# Search for the biaxial strain in the (0001) plane that gives NbW2MoS8 (P3m1) a target mean nearest-neighbour distance

The search concerns NbW2MoS8 (P3m1): which biaxial strain in the (0001) plane gives a mean nearest-neighbour distance of 2.422 Å, within 0.001 Å? It is carried out with rev-vdW-DF2 in VASP. The available settings are limited to -1.5, -1, -0.5 and 0 %.

First, 0 % is tried, giving 2.429 Å. So far the result is too high. It is known that stretching a crystal usually moves its atoms apart. The next setting was therefore −0.5 %, which gave 2.426 Å. A straight line through the two latest results meets the target at about −1.17 %. The setting −1 % is taken as nearest and gives 2.422 Å. With this, the target of 2.422 Å is matched within the tolerance. The search ends here.